**Screening crystals that contain lithium by maximum zone-centre phonon frequency without LO shift**

Search among 14 crystals that contain lithium for a maximum zone-centre phonon frequency without LO shift of 1380 cm⁻¹, within 50 cm⁻¹. Each candidate is calculated separately with PBEsol, using VASP. Previous calculations provide the mean nearest-neighbour distance of all candidates. They are collected in the following table.

```
candidate      structure  mean nearest-neighbour distance (Å)
LiAlTe2            I-42d                                 2.65
BaLiP              P-6m2                                 2.81
LiInTe2            I-42d                                 2.75
Li2HCl              R-3m                                 2.29
Li3NbTe3Se           R3m                                 2.54
Li2PdSb            F-43m                                 2.72
LiAg            I4_1/amd                                 2.77
Li5GaTeN2         P4/mmm                                 2.10
LiZnAlF6            P312                                 1.86
Li2PdH4           I4/mmm                                 1.80
LiZnC12           P6/mmm                                 1.65
LiGe2N3           Cmc2_1                                 1.87
Li3AlH6              R-3                                 1.78
LiMgSn      half-Heusler                                 2.75
```

Among crystals that contain lithium, a larger mean nearest-neighbour distance has mostly gone with a lower maximum zone-centre phonon frequency without LO shift in earlier results. The search uses this as a guide.

The search begins with LiAg, which gives 370 cm⁻¹.

Too low. Next is a crystal with a smaller mean nearest-neighbour distance, namely LiGe2N3 (1.87 Å), which gives 855 cm⁻¹.

The last result is too low, so the next candidate has a smaller mean nearest-neighbour distance: LiZnC12, with 1.65 Å. It gives 1412 cm⁻¹.

The result is within the tolerance, so this is the crystal that was looked for.